Which of 12 films that contain lanthanum has an ionisation energy of 5.7 eV, within 0.1 eV? Candidates are calculated one at a time with r2SCAN using VASP.

The following values of the band gap were calculated earlier. There is one per candidate.

```
candidate       crystal structure   film  band gap (eV)
LaNbO4(001)                I4_1/a  8.8 Å           4.41
La3SiI5(001)                  P-1  9.1 Å           0.69
La2BiN(100)                P4/nmm  4.8 Å           0.94
La2SO2(10-11)               P-3m1  9.3 Å           3.28
La2O3(0001)                 P-3m1  6.0 Å           4.40
NaLaO2(11-20)                R-3m  7.2 Å           2.91
La2SbTe3(100)              P4/nmm  8.8 Å           0.37
NaLaTe2(10-10)               R-3m  7.9 Å           1.90
LaOF(0001)                   R-3m  6.7 Å           4.70
LaCuSO(100)                P4/nmm  7.9 Å           1.86
LaY3O6(11-20)                P3m1  3.7 Å           3.33
LaAs(001)               rock salt  9.3 Å           0.15
```

Earlier results for films that contain lanthanum show a trend. Those with a larger band gap mostly have a higher ionisation energy. This trend guides the choice of candidates.

Candidate one is LaNbO4(001). Its calculated ionisation energy is 7.1 eV.

The value exceeds the target. The search moves to a smaller band gap. NaLaTe2(10-10) has 1.90 eV and gives 5.5 eV.

The value falls short of the target. The search moves to a larger band gap. NaLaO2(11-20) has 2.91 eV and gives 3.8 eV.

The result for NaLaO2(11-20) moved away from the target, against the rule of thumb. So the band gap is not all that counts. The search goes on. To raise the value, La2O3(0001) was calculated next, its band gap being 4.40 eV and thus larger. The result was 5.8 eV.

The search is complete after four runs. This crystal meets the target.